## Selecting from films that contain sodium a crystal of given ionisation energy

To identify, among 13 films that contain sodium, a crystal with an ionisation energy of 3.47 eV to within 0.10 eV, PBEsol calculations in VASP are carried out for one candidate after another. Previous calculations provide the band gap for all of the candidates. These values are given below.

```json
[
  {"candidate": "Na3Cu2F5(110)", "crystal structure": "I4/mmm", "film": "4.8 Å", "band gap (eV)": 0.98},
  {"candidate": "NaAlSi(100)", "crystal structure": "P4/nmm", "film": "4.1 Å", "band gap (eV)": 0.39},
  {"candidate": "Na5Br2Cl3(100)", "crystal structure": "C2/m", "film": "13.6 Å", "band gap (eV)": 4.43},
  {"candidate": "NaSbO2(001)", "crystal structure": "C2/c", "film": "8.7 Å", "band gap (eV)": 1.74},
  {"candidate": "Na3BrCl2(110)", "crystal structure": "I4/mmm", "film": "8.6 Å", "band gap (eV)": 4.67},
  {"candidate": "Na4SeS(101)", "crystal structure": "P4/mmm", "film": "15.3 Å", "band gap (eV)": 2.18},
  {"candidate": "NaReO4(001)", "crystal structure": "I4_1/a", "film": "11.5 Å", "band gap (eV)": 3.44},
  {"candidate": "NaHO(010)", "crystal structure": "P2_1/m", "film": "6.7 Å", "band gap (eV)": 2.68},
  {"candidate": "Na2BrCl(110)", "crystal structure": "P4/mmm", "film": "5.8 Å", "band gap (eV)": 4.71},
  {"candidate": "NaSi2(001)", "crystal structure": "P4_132", "film": "6.4 Å", "band gap (eV)": 0.20},
  {"candidate": "K4NaCl5(010)", "crystal structure": "Immm", "film": "12.3 Å", "band gap (eV)": 4.93},
  {"candidate": "KNaF2(11-20)", "crystal structure": "R-3m", "film": "5.2 Å", "band gap (eV)": 4.57},
  {"candidate": "Cs2NaScI6(110)", "crystal structure": "Fm-3m", "film": "12.6 Å", "band gap (eV)": 2.01}
]
```

The choice is guided by earlier results for films that contain sodium, in which the ionisation energy is mostly higher where the band gap is larger.

1. Starting with K4NaCl5(010), one obtains an ionisation energy of 6.23 eV.
2. Being too high, the result points towards a smaller band gap. The choice falls on NaSbO2(001) (1.74 eV), which gives 4.65 eV.
3. The next candidate, NaAlSi(100), has a smaller band gap, namely 0.39 eV, since the last result was too high. Its value is 3.23 eV.
4. Of the candidates not yet calculated, Na3Cu2F5(110), with a band gap of 0.98 eV, lies nearest to the linear estimate of 0.62 eV. It gives 4.10 eV.

With four runs completed, the search has to be left unresolved. Its guiding rule and the results to date would place the band gap of the wanted crystal between 0.39 eV and 0.98 eV, a window that none of the candidates not yet tried occupies. The nearest approach was NaAlSi(100)'s 3.23 eV.